The aim is to set the biaxial strain in the (001) plane so that Se2S (C2) reaches a minimum direct gap of 0.912 eV, to within 0.010 eV. Calculations with PBE+D3(BJ) in Quantum ESPRESSO 7.5 are used for this. Bear in mind that the runs are limited to -3, -2, -1 and 0 %.

The first run is at 0 %. It gives 1.010 eV. The first setting was the outermost one available. Its value was too high. So the remaining choices all lie on one side. We try -1 % next and obtain 0.911 eV. This is within the tolerance, so the search ends.